## Finding the pressure that gives InSb (zinc blende) the wanted lattice parameter a

The task here is to find the pressure at which InSb (zinc blende) has a lattice parameter a of 6.459 Å, allowing 0.010 Å either way. The calculations use r2SCAN in VASP 6.6.1. The settings at which I am able to carry out runs are 0, 2, 4 and 8 GPa.

I begin at 0 GPa, which gives 6.555 Å. My result is too high at this point. Since pressure usually shortens the lattice parameters, the next setting should be 4 GPa. It gives 6.391 Å. A straight line through the last two runs reaches the target at about 2.3 GPa. The nearest setting available is 2 GPa, which gives 6.465 Å. That is close enough to the target of 6.459 Å, and I stop after three runs.